Here is a search problem. For ZnSnAs2 (I-42d), at which strain along [001] under uniaxial stress does the volume per atom come to 25.16 Å³ within 0.01 Å³? The runs use r2SCAN in the unnamed code. Keep in mind that results can be obtained for -2.4, -1.6, -0.8 and 0 % only, so those are the settings we can check.

The first run, at 0 %, gives 25.29 Å³. The value so far is too high. Since stretching a crystal usually gives it more volume, the next setting should be -0.8 %. It gives 25.22 Å³. Drawing a straight line through the last two points, we expect the target near -1.49 %. We run the closest setting, -1.6 %, and get 25.16 Å³. That meets the target: at -1.6 %, the value is 25.16 Å³, which is close enough to 25.16 Å³. The search took three runs.